# Screening crystals of space group P3m1 that contain phosphorus for a target maximum zone-centre phonon frequency without LO shift

Which of 12 crystals of space group P3m1 that contain phosphorus reaches a maximum zone-centre phonon frequency without LO shift of 387 cm⁻¹, within 20 cm⁻¹? Candidates are calculated one after another with PET-OMat-S in UPET 0.3.1. The table lists the bulk modulus of every candidate, taken from earlier calculations.

| candidate | bulk modulus (GPa) |
|---|---|
| Al5GaAs3P3 | 72.5 |
| GaIn5P6 | 59.8 |
| Al3AsPN | 87.3 |
| Ga3AsPN | 80.2 |
| AlGa2AsP2 | 71.7 |
| Al2Ga3In3P8 | 68.9 |
| AlIn7Sb5P3 | 42.6 |
| In6Sb3As2P | 42.1 |
| B3AsPN | 165.2 |
| AlSbPN | 74.2 |
| Mg4SiSn3P8 | 51.3 |
| GaB2PN2 | 180.8 |

For crystals of space group P3m1 that contain phosphorus, earlier results link a higher bulk modulus to a higher maximum zone-centre phonon frequency without LO shift in most cases. This trend guides which candidate comes next.

First run: Al3AsPN, giving 651 cm⁻¹. The result is above target. Next is In6Sb3As2P, with a lower bulk modulus of 42.1 GPa, giving 281 cm⁻¹. A straight-line estimate gives a bulk modulus of about 55.0 GPa. Of the remaining candidates, Mg4SiSn3P8 at 51.3 GPa is nearest. Result: 488 cm⁻¹. From a straight line through the last two points, the target lies at a bulk modulus of roughly 46.8 GPa. AlIn7Sb5P3, with 42.6 GPa, comes closest and gives 395 cm⁻¹. That meets the target within the tolerance. This crystal is the one sought, and the search ends here.